Finding the strain along [010] under uniaxial stress that gives SiGe2SnO8 (Cmmm) a set volume per atom

We look for the strain along [010] under uniaxial stress that brings the volume per atom of SiGe2SnO8 (Cmmm) to 9.730 Å³, to within 0.010 Å³, with r2SCAN calculations run in VASP. No setting other than -1.6, -0.8, 0, +0.8 and +1.6 % can be run.

Starting point: −0.8 %, giving 9.540 Å³. The value so far is too low. Since stretching a crystal usually gives it more volume, the next setting is +0.8 %, which gives 9.661 Å³.

A linear estimate based on the last two runs gives about +1.71 %. The closest setting available is +1.6 %, with 9.724 Å³. That meets the target 9.730 Å³ within the tolerance. Search complete after three runs.